Here we look for a pressure that brings the mean nearest-neighbour distance of AlCuTe2 (P3m1) to 2.539 Å. The tolerance is 0.006 Å. The runs use r2SCAN+D3(BJ) in GPAW. Pick from 0, 2, 4 and 6 GPa. Those are the only settings we can run.

The first run, at 0 GPa, gives 2.553 Å.

With the value too high, we look to what we know: pressure usually brings the atoms closer together. This points to 2 GPa, which gives 2.523 Å. Here the search ends without a match. Between the neighbouring settings 0 GPa and 2 GPa, the results bracket 2.539 Å. Neither is close enough. The closer one is 0 GPa, at 2.553 Å. A straight-line estimate puts the target at roughly 0.9 GPa.